Calculations with PBEsol in VASP were used to find the share of Sn replaced by Si that brought the formation energy of SnO2 (Pbcn) to -2.761 eV/atom, within 0.050 eV/atom. The runs were limited to 0, 25, 50, 75 and 100 %. No other settings were possible.

First run at 75 %: -2.441 eV/atom. Too high. With only one point the direction was not known, so a second run followed at 25 %, giving -1.956 eV/atom.

The result moved away from the target, so the setting was changed to 100 %, on the other side. Result: -2.771 eV/atom. That met the target within the tolerance. The search was closed after three runs.